# Search among films with (100) faces for a set work function

Goal: among 13 films with (100) faces, find one with a work function of 4.210 eV (tolerance 0.060 eV). Each candidate is calculated separately in GPAW at the PBEsol level. The table below gives the mean nearest-neighbour distance of the candidates as found in earlier calculations.

```json
[
  {"candidate": "VO2(100)", "crystal structure": "rutile", "film": "11.3 Å", "mean nearest-neighbour distance (Å)": 1.8462},
  {"candidate": "Pt2SiGe(100)", "crystal structure": "Pmn2_1", "film": "5.5 Å", "mean nearest-neighbour distance (Å)": 2.4112},
  {"candidate": "CuAu3Sn4(100)", "crystal structure": "C2/m", "film": "10.8 Å", "mean nearest-neighbour distance (Å)": 2.6451},
  {"candidate": "FeB2(100)", "crystal structure": "Pnma", "film": "11.9 Å", "mean nearest-neighbour distance (Å)": 1.8089},
  {"candidate": "ZrGe(100)", "crystal structure": "Pnma", "film": "14.0 Å", "mean nearest-neighbour distance (Å)": 2.6583},
  {"candidate": "Hf3Ge2(100)", "crystal structure": "P4/mbm", "film": "7.1 Å", "mean nearest-neighbour distance (Å)": 2.6877},
  {"candidate": "AlFe2B2(100)", "crystal structure": "Cmmm", "film": "5.8 Å", "mean nearest-neighbour distance (Å)": 1.9716},
  {"candidate": "TiPtSi2(100)", "crystal structure": "Pmn2_1", "film": "6.0 Å", "mean nearest-neighbour distance (Å)": 2.4908},
  {"candidate": "AlGa(100)", "crystal structure": "Cmmm", "film": "14.2 Å", "mean nearest-neighbour distance (Å)": 2.8560},
  {"candidate": "LaRhGe3(100)", "crystal structure": "I4mm", "film": "6.6 Å", "mean nearest-neighbour distance (Å)": 2.5679},
  {"candidate": "Cd2TeSe(100)", "crystal structure": "P4/nmm", "film": "6.2 Å", "mean nearest-neighbour distance (Å)": 2.7158},
  {"candidate": "ZrGa3(100)", "crystal structure": "I4/mmm", "film": "7.7 Å", "mean nearest-neighbour distance (Å)": 2.7324},
  {"candidate": "NbWSi4(100)", "crystal structure": "C2/m", "film": "8.0 Å", "mean nearest-neighbour distance (Å)": 2.5515}
]
```

For films with (100) faces, earlier results link a larger mean nearest-neighbour distance with a smaller work function in most cases. Candidates are picked with this in mind.

1. The first calculation, for CuAu3Sn4(100), gives 4.606 eV.
2. To bring the value down, AlGa(100) is chosen (mean nearest-neighbour distance 2.8560 Å, larger). Result: 4.246 eV.

Match found. The search ends with this crystal.